**Target minimum direct gap of GeSe (single layer): determination of the biaxial strain in its plane**

At which biaxial strain in its plane does the minimum direct gap of GeSe (single layer) reach 0.75 eV, within 0.03 eV? Calculations with LDA in VASP 6.6.1 answer this. Runs can be performed at -1.5, 0, +1.5 and +3 % and at no other setting.

At 0 %, the first result is 0.85 eV.

This is too high, and one run does not show which way to go, so a second run follows at -1.5 %. It gives 0.70 eV.

Between the neighbouring settings -1.5 % and 0 %, the results pass the target 0.75 eV without either coming within the tolerance. Setting -1.5 % comes closest, with 0.70 eV. By linear interpolation the target would be reached at about -1.0 %.